The target was a density of states near the Fermi level of 0.55 states/eV per atom, with a tolerance of 0.04 states/eV per atom, and the candidates were 12 crystals that contain vanadium. Each run used revPBE in Quantum ESPRESSO and covered a single candidate. All crystal structures had been relaxed beforehand with PBEsol.

Before any runs were made, the mean atomic mass of every candidate was available, and the table listed it.

```
candidate	structure	mean atomic mass (u)
Zr2V	P-6m2	77.8
V3Pt2Re3	P-6m2	137.7
Sc2V	P-6m2	47.0
Ta2V2CrN5	P3m1	58.6
VMoS5	I4mm	43.9
VMoSe5	I4mm	77.4
Hf2V	P-6m2	136.0
VO2	rutile	27.6
Ti2V	P-6m2	48.9
VC	rock salt	31.5
Sr2VMnO6	P4/mmm	37.7
VMoO5	I4mm	32.4
```

For crystals that contain vanadium, earlier results indicated that a higher mean atomic mass mostly went with a higher density of states near the Fermi level. We used this to choose among the candidates.

A first run was made for Hf2V, giving 1.00 states/eV per atom.

Since the last result was too high, a candidate with a lower mean atomic mass was taken. For Zr2V (77.8 u), 1.30 states/eV per atom was obtained.

The result for Zr2V moved away from the target, against the rule of thumb, so mean atomic mass was not all that counted. The search went on. Being too high, the result led to the choice of VO2, a crystal with a lower mean atomic mass of 27.6 u, which yielded 0.48 states/eV per atom.

The linear estimate from the last two runs was a mean atomic mass of about 31.9 u. Among the crystals left, VC, at 31.5 u, was nearest, and its calculation gave 0.55 states/eV per atom.

The value was close enough to 0.55 states/eV per atom, and the search stopped with this crystal.